Identification of a crystal with a target density among crystals of space group F222

The question to be answered is which of 11 crystals of space group F222 has a density of 7.2 g/cm³, within 0.1 g/cm³. The density is calculated for one candidate at a time with PET-OMAD-S in UPET.

Values of mean atomic mass, already available for all candidates, are listed here.

```
candidate   mean atomic mass (u)
TiWSi4                      57.3
TiNbSi4                     42.2
TiNbSi2Ge2                  57.0
TiSiGe                      49.5
TiTaSi2Ge2                  71.7
ScNbSn4                    102.1
TaWSi2Ge2                   94.4
ScTaGa2As2                  85.9
TiMoSi4                     42.7
ZrTiSi2Ge2                  56.8
TiVSi2Ge2                   50.0
```

Earlier results for crystals of space group F222 show that those with a higher mean atomic mass mostly have a higher density. This is used to guide the choice of the next candidate.

The first candidate is ZrTiSi2Ge2, and its density is found to be 5.9 g/cm³. As the result is too low, TiTaSi2Ge2 is taken next, its mean atomic mass of 71.7 u being higher. The calculation gives 8.0 g/cm³. Since the result exceeds the target, the next candidate should have a lower mean atomic mass. TiWSi4 is chosen (57.3 u), and 7.0 g/cm³ is obtained. On the basis of the results obtained and the rule used to guide the search, the required crystal is expected to have a mean atomic mass between 57.3 u and 71.7 u. None of the candidates not yet calculated falls within this interval. The closest value found is that of TiWSi4, 7.0 g/cm³, and the search is therefore ended after three runs.